## Screening films that contain cadmium for a target ionisation energy

Which of 9 films that contain cadmium has an ionisation energy of 5.72 eV, within 0.03 eV? The candidates were calculated one at a time with PBE+D3(BJ) in SIESTA to answer this. Each structure entered these calculations after a prior relaxation with PBEsol.

Known from earlier work, the band gap of each candidate appears in the table below.

| candidate | crystal structure | film | band gap (eV) |
|---|---|---|---|
| CdHg4Te4Se(11-20) | R3m | 6.8 Å | 1.240 |
| HgCdTe2(11-20) | P3m1 | 9.2 Å | 1.523 |
| MgCdSe2(110) | I-42d | 4.2 Å | 2.725 |
| Cd2AsBr(11-20) | P3m1 | 6.7 Å | 1.252 |
| MgCd4Se5(100) | I-4m2 | 4.3 Å | 2.308 |
| CdO(10-10) | wurtzite | 6.3 Å | 0.738 |
| MgZn2CdO4(010) | Cm | 6.6 Å | 1.596 |
| Be2CdHgS4(11-20) | P3m1 | 3.7 Å | 2.715 |
| CdSe(10-10) | wurtzite | 14.9 Å | 1.268 |

The choice of candidates was guided by a trend seen earlier for films that contain cadmium: where the band gap is larger, the ionisation energy is mostly higher as well.

For MgCdSe2(110), the first candidate, the calculated ionisation energy is 6.11 eV. Being too high, the result leads to MgCd4Se5(100), a candidate with a smaller band gap of 2.308 eV. Its calculation gives 5.72 eV. This is the crystal that was sought, and the search ends here.